The aim is a mean nearest-neighbour distance of 1.9457 Å for MgGeN2 (Pna2_1), within 0.0010 Å, by changing the biaxial strain in the (100) plane. Each setting was calculated with PBE+D3, using SIESTA. One thing to be aware of is that the setting cannot be varied freely. Runs are possible at 0, +1, +2 and +3 % and at no other values.

A first run at 0 % gives 1.9380 Å. The current result is too low, and stretching a crystal usually moves its atoms apart. Putting those two together, the next setting to try was +2 %. It gave 1.9526 Å. A straight line through the last two runs reaches the target at about +1.1 %. The nearest setting available is +1 %, which gives 1.9462 Å. Since this is within the tolerance, the search is finished, with three runs in total.